The question here is at which share of In replaced by Al the maximum gap near the Fermi level of InSe (R3m) reaches 1.02 eV, within 0.02 eV. We answer it with r2SCAN+rVV10 calculations in VASP. The crystal structures had been relaxed beforehand with HSE06+D3. The available settings are limited to 0, 7.14, 12.5 and 25 %.

At 0 %, the first calculation yields 0.84 eV.
The value from the first run, made at one end of the range of settings, is too low. The remaining candidates all lie on one side of it. Taking 7.14 % next, we get 0.95 eV.
A linear estimate from the last two runs points to about 11.7 %. The nearest setting we can use is 12.5 %, and it gives 1.01 eV.
That is within the tolerance, so the search ends here.